At which biaxial strain in the (100) plane does WMo2TeO12 (P4) reach a minimum direct gap of 2.265 eV, within 0.006 eV? B3LYP calculations in the unnamed code answer this. Before these calculations, the structures were relaxed using r2SCAN. The available settings are -2.25, -1.5, -0.75 and 0 %, and no others.

Start at −2.25 %, which gives 2.304 eV. Since the first run, at an end setting, already gave a value that is too high, only one side is left. Next: −1.5 %, giving 2.278 eV.

Going on in the same direction, the run at 0 % gives 2.221 eV. Bracketed by −1.5 % and 0 %, the target is sought at −0.75 %, which gives 2.250 eV. Result: no setting found. 2.265 eV falls between the values for −1.5 % and −0.75 %. Closest: −1.5 % (2.278 eV). Straight-line estimate: about −1.15 %.